For Al2SbAs (R3m), we look for the biaxial strain in the (10-10) plane at which the volume per atom equals 26.143 Å³ to within 0.040 Å³. Each run uses LDA in CP2K 2026.2. Runs are possible only at 0, +0.8, +1.6 and +2.4 %, so the answer is limited to these settings.

We start at +1.6 % and obtain 25.846 Å³.

So far the result is too low. It is known that stretching a crystal usually gives it more volume. This points to +2.4 % as the next setting, which yields 26.130 Å³. This is within the tolerance, so the search stops here.